Step by step: choosing the biaxial strain in the (0001) plane for a wanted density in Zr3Mo3Si2 (R32)

Using PET-OMAD-S in UPET 0.3.1, we will search for the biaxial strain in the (0001) plane at which the density of Zr3Mo3Si2 (R32) comes to 7.66 g/cm³, allowing a deviation of 0.02 g/cm³. Before you choose, check which settings are available. The calculations exist only for -2, -1, 0, +1 and +2 %.

The first calculation, at 0 %, gives 7.75 g/cm³.

So far the value is too high. Since stretching a crystal usually lowers its density, the next setting should lie on the side this points to, so we try +1 %. It gives 7.66 g/cm³. Since this lies within the tolerance, no further runs are needed.